We want to find the biaxial strain in the (001) plane at which ZnHgPb6Se8 (P2/m) has a strain normal to the plane of -1.07 %, allowing a tolerance of 0.10 %. The calculations use PBE in VASP. The available settings for this search are -2.4, -1.2, +1.2 and +2.4 %, so the answer has to be taken from these alone.

We begin at +2.4 %, which yields -1.45 %. Because a crystal that is stretched in a plane usually gets thinner across it, a result that is too low tells us which side of the range to try next. We therefore choose -1.2 % and obtain 0.74 %.

The target is enclosed by the runs at -1.2 % and +2.4 %. A run at +1.2 %, between these two, yields -0.73 %. The target of -1.07 % lies between the results for +1.2 % and +2.4 %. These are neighbouring settings, and neither is within the tolerance, so the search stops without a match. Of the two, +1.2 % is closer, at -0.73 %. Drawing a straight line between the results, the target would be reached at about +1.8 %.